We wish to determine the strain along [0001] under uniaxial stress that brings the transverse strain of Ti4AlN3 (P6_3/mmc) to 0.34 %, to within 0.06 %. The calculations are made in VASP 6.6.1 with PBEsol. In the present case, a calculation can be run at -3, -1.5, +1.5 and +3 % only.

We begin at +3 % and obtain -0.53 %. The value so far is too low. We know that a crystal that is stretched in one direction usually shrinks across it, so the next setting to try is +1.5 %. It gives -0.28 %. We are still short of the target, although the direction is right. We therefore proceed to -1.5 % and find 0.35 %. The value agrees with the target of 0.34 % within the tolerance, which concludes the search after three runs.

The following table summarizes the runs discussed so far, arranged in the sequence in which they were performed.

```
strain (%)  transverse strain (%)
3                           -0.53
1.5                         -0.28
-1.5                         0.35
```